InSe (R3m) and share of In replaced by Al: a step-by-step search for a wanted band gap

This search asks which share of In replaced by Al gives InSe (R3m) a band gap of 0.504 eV, with a tolerance of 0.050 eV. The answer comes from a series of calculations with rev-vdW-DF2 in Quantum ESPRESSO 7.5. Only 0, 25, 50, 75 and 100 % are available as settings for the runs, and any answer must be chosen from among them.

To get started, we calculate at 0 % and obtain 0.159 eV. Since the first run sat at the edge of the available settings and its value was too low, all remaining candidates lie on one side. Of these, 50 % comes next, and it gives 1.093 eV.

From a linear estimate based on the latest two runs, the target should be reached at about 18 %. We choose 25 % as the nearest setting and obtain 0.511 eV. The result lies within the tolerance, which means the search is finished. Reaching 0.504 eV took three runs.

Before moving on, let us collect the runs we have just described in one table, keeping the order in which they were done.

```json
[
  {"share replaced (%)": 0, "band gap (eV)": 0.159},
  {"share replaced (%)": 50, "band gap (eV)": 1.093},
  {"share replaced (%)": 25, "band gap (eV)": 0.511}
]
```